# Screening crystals that contain bismuth for a given formation energy

The aim is to find which of 11 crystals that contain bismuth has a formation energy of −1.26 eV/atom, to within 0.07 eV/atom. The formation energy is calculated for one candidate at a time with RPA@r2SCAN in VASP 6.6.1. Note on method: the structures were relaxed with r2SCAN ahead of, and independently of, the calculations reported here. Each candidate's mean atomic mass is known beforehand and is given in the table below.

```
candidate     structure  mean atomic mass (u)
CaBiAsO6           P312                    47
MgBi2O6            C2/m                    60
NiBiO3             R-3c                    63
BiTe           P6_3/mmc                   168
SrBiAsO6           P312                    52
LaAl2BiO6         P-3m1                    50
YBi           CsCl type                   149
TaRuBi     half-Heusler                   164
PtBi          NiAs type                   202
AgBiTe2            R-3m                   143
InBi        zinc blende                   162
```

Among crystals that contain bismuth, a higher mean atomic mass has mostly gone with a higher formation energy in earlier results. This trend is used to choose which candidate to try.

1. YBi is taken first, and its formation energy is −0.78 eV/atom.
2. The result lies above the target. The next choice, AgBiTe2, has a lower mean atomic mass of 143 u and gives −0.15 eV/atom.
3. The result for AgBiTe2 moved away from the target, against the rule of thumb, so the mean atomic mass is evidently not the only factor. The search continues. With the value above the target, a candidate with a lower mean atomic mass is needed, and NiBiO3 (63 u) gives −1.04 eV/atom.
4. This is too high, so a crystal with a lower mean atomic mass comes next: LaAl2BiO6, whose mean atomic mass is 50 u. It gives −2.72 eV/atom.
5. Drawing a straight line through the two latest results gives a mean atomic mass of about 61 u. MgBi2O6, with 60 u, is the nearest of those remaining and gives −1.21 eV/atom.

This crystal is therefore the one being looked for.